**YAl2 (cubic Laves): the biaxial strain in the (001) plane that gives a chosen in-plane stress**

This section asks which biaxial strain in the (001) plane gives YAl2 (cubic Laves) an in-plane stress of 0.94 GPa, within 0.20 GPa, and answers it with PBE calculations in GPAW 26.7.0. Calculations can be done at -1, -0.5, +0.5 and +1 % and at no other setting.

Starting at −1 %, the result is −2.03 GPa.

It is known that more stretching needs more tensile stress. With the current value too low, the search continues at −0.5 %, which yields −0.99 GPa.

A straight line through the two latest results crosses the target near +0.43 %. The closest available setting is +0.5 %, and it yields 0.95 GPa.

This agrees with 0.94 GPa to within the tolerance, and the search is complete.